The task is to find the strain along [0001] under uniaxial stress at which KZnAs (P6_3/mmc) has a volume per atom of 26.23 Å³, within 0.04 Å³, using PBEsol in GPAW 26.7.0. Calculations are available only at the following settings: 0, +1.2, +2.4 and +3.6 %.

A first run is made at 0 %. It gives 25.68 Å³.
The value so far is too low. Since stretching a crystal usually gives it more volume, the next run uses +2.4 %, which gives 26.22 Å³.
The target of 26.23 Å³ is thus met within the tolerance, and the search stops here.